Pressure and the volume per atom of B2PN (P-6m2)

Target: a volume per atom of 11.383 Å³ ± 0.060 Å³ for B2PN (P-6m2). Setting varied: pressure. Method: LDA in SIESTA. Runs are available only at 0, 1, 2 and 4 GPa.

At 0 GPa, the starting point, the result is 12.560 Å³. The result so far is too high. Since pressure lowers the volume per atom, the next run uses 2 GPa, which gives 11.860 Å³. A linear estimate from the last two runs puts the target near 3.4 GPa. The closest setting available is 4 GPa, and it yields 11.365 Å³. This meets the target of 11.383 Å³ within the allowed deviation. No further runs are needed.